Our question: which of 12 films that contain mercury has a surface energy of 0.41 J/m², within 0.02 J/m²? We calculate the surface energy for one candidate at a time, with Stillinger-Weber in LAMMPS 22 Jul 2025. Before we start, here is the mean nearest-neighbour distance of each candidate, taken from earlier calculations.

| candidate | crystal structure | film | mean nearest-neighbour distance (Å) |
|---|---|---|---|
| Cd4HgS5(100) | I-4m2 | 8.4 Å | 2.527 |
| HgS(110) | zinc blende | 12.5 Å | 2.537 |
| HgTe(110) | zinc blende | 7.0 Å | 2.797 |
| ZnHg4S5(11-20) | R3m | 8.3 Å | 2.475 |
| CdHg2Se2S(100) | Cmc2_1 | 6.4 Å | 2.566 |
| CdHg2Te3(010) | Imm2 | 20.7 Å | 2.798 |
| Cd3Hg2SeS4(11-20) | R3m | 8.5 Å | 2.536 |
| Cd5HgS6(010) | Cm | 12.6 Å | 2.527 |
| CdHg4S5(11-20) | R3m | 8.3 Å | 2.533 |
| ZnCdHgSe3(11-20) | P3m1 | 10.5 Å | 2.536 |
| Cd2HgTe2Se(11-20) | P3m1 | 9.0 Å | 2.710 |
| CdHg2Se3(11-20) | P3m1 | 8.7 Å | 2.626 |

Among films that contain mercury, a larger mean nearest-neighbour distance mostly goes with a lower surface energy. This guides our choice. Candidate one is HgS(110), with a result of 0.66 J/m². Too high, so the next pick has a larger mean nearest-neighbour distance. That is Cd2HgTe2Se(11-20), at 2.710 Å, and it comes out at 0.55 J/m². Since the value exceeds the target, the next candidate should have a larger mean nearest-neighbour distance. This is CdHg2Te3(010), at 2.798 Å, which yields 0.42 J/m². That is our crystal. In total we made three runs.